Candidates among crystals of space group Cm for a chosen band gap

This entry records a search among 13 crystals of space group Cm for one with a band gap of 3.1 eV, within 0.1 eV. Candidates are calculated one after another with rev-vdW-DF2, using CP2K. These calculations start from structures that had already been relaxed with PBEsol.

The mean atomic mass of each candidate is already known and is listed below.

```json
[
  {"candidate": "Al4SbAs2P", "mean atomic mass (u)": 51},
  {"candidate": "Al2Ga9InN12", "mean atomic mass (u)": 40},
  {"candidate": "Ge4SnTe5", "mean atomic mass (u)": 105},
  {"candidate": "Al3GaSbAs2P", "mean atomic mass (u)": 57},
  {"candidate": "NbWSi2Ge2", "mean atomic mass (u)": 80},
  {"candidate": "ZrHfTa4Nb6N12", "mean atomic mass (u)": 72},
  {"candidate": "GaIn3N4", "mean atomic mass (u)": 59},
  {"candidate": "Al2Ga3Sb4As", "mean atomic mass (u)": 83},
  {"candidate": "Al2Ga2SbAs2P", "mean atomic mass (u)": 62},
  {"candidate": "Ga3InN4", "mean atomic mass (u)": 48},
  {"candidate": "AlGaO3", "mean atomic mass (u)": 29},
  {"candidate": "Ge2Sb2Te4Se", "mean atomic mass (u)": 109},
  {"candidate": "Ta2Mo2AsP3", "mean atomic mass (u)": 90}
]
```

Among crystals of space group Cm, a higher mean atomic mass has mostly gone with a smaller band gap in earlier results. The search uses this to pick the next candidate.

1. The search starts with NbWSi2Ge2, which gives 0.0 eV.
2. The value is below the target. The next candidate has a lower mean atomic mass: AlGaO3, at 29 u, which gives 3.1 eV.

The search is complete after two runs, as this is the crystal sought.